# Finding the strain along [100] under uniaxial stress that gives YScIn2N4 (P2/m) a chosen band gap

We look for the strain along [100] under uniaxial stress that brings the band gap of YScIn2N4 (P2/m) to 1.753 eV within 0.004 eV, using PBEsol in GPAW. The set of possible settings consists of -0.5, 0, +0.5 and +1 % and nothing in between.

The search begins at 0 %, which gives 1.788 eV. Since the value is too high and the direction unknown, we add a run at -0.5 %. It returns 1.811 eV. The last step went the wrong way, so we try +0.5 %, on the other side. It gives 1.756 eV. With this run the target 1.753 eV is met within the tolerance. The search is complete after three runs.